Target: a volume per atom of 11.84 Å³ for Fe5Ni2Pt3 (P4/mmm), within 0.03 Å³. Variable: biaxial strain in the (100) plane. Method: PBEsol in VASP 6.6.1. The available settings are restricted to -4.5, -3, -1.5 and 0 %.

The search starts at 0 %, which gives 12.43 Å³. With the result too high, the search turns to the side indicated by physics: stretching a crystal usually gives it more volume. Accordingly, -3 % is run next and returns 11.98 Å³.

A straight line through the two latest results gives about -3.9 %. The nearest setting that can be used is -4.5 %. It gives 11.83 Å³. This meets the target of 11.84 Å³ within the tolerance, and the search is complete after three runs.